To find where the mean nearest-neighbour distance of ZnNi (P4/mmm) comes to 2.494 Å, within 0.002 Å, we vary the thickness of a film with (110) faces and calculate each setting with PBE in CP2K 2026.2. We can compute the crystal only at 3.8, 5.8, 7.7 and 9.6 Å.

A first calculation at 5.8 Å yields 2.476 Å.

The value falls short, but a single point gives no direction. A second run at 9.6 Å yields 2.494 Å. That meets the target of 2.494 Å within the tolerance, so no further runs are needed.